This record covers a search among 12 crystals that contain molybdenum for a density of states near the Fermi level of 0.270 states/eV per atom within 0.010 states/eV per atom. The density of states near the Fermi level of each candidate was calculated individually, using PBE in VASP.

From earlier calculations, the mean nearest-neighbour distance was available for every candidate:

| candidate | structure | mean nearest-neighbour distance (Å) |
|---|---|---|
| Co2MoB4 | Immm | 1.936 |
| TaNbMo2 | Cmmm | 2.769 |
| Ta2Mo2CN3 | P3m1 | 2.202 |
| WMoN2 | Pmma | 2.180 |
| NbMoSiC | P-6m2 | 2.289 |
| ZrMoSi2 | Pmmm | 2.654 |
| La2VMoN4 | P-6m2 | 2.238 |
| NbMoTe3 | P2_1/m | 2.729 |
| W5Mo | Cmmm | 2.754 |
| WMo7 | P2/m | 2.739 |
| MoP | Pnma | 2.463 |
| HfMoC | P3m1 | 2.187 |

The choice was guided by earlier results for crystals that contain molybdenum, among which a larger mean nearest-neighbour distance mostly went with a higher density of states near the Fermi level. The search started with HfMoC, which gave 0.651 states/eV per atom. The value was above the target. Co2MoB4 followed, with a smaller mean nearest-neighbour distance of 1.936 Å, and yielded 0.276 states/eV per atom. The result met the target of 0.270 states/eV per atom within the tolerance, so this was the crystal being sought.